Objective: find the share of Bi replaced by Sb at which the lattice parameter a of CuBiS2 (Pnma) reaches 6.067 Å, within 0.008 Å. Method: PET-OMAD-S calculations in UPET. The accessible settings are limited to 0, 25, 50, 75 and 100 %.

The first run, at 0 %, gives 6.171 Å. The first run used an end setting of the range and the result was too high. Only settings on one side remain. The next run uses 50 %, which gives 6.072 Å. The target of 6.067 Å is met within tolerance, and the search stops here.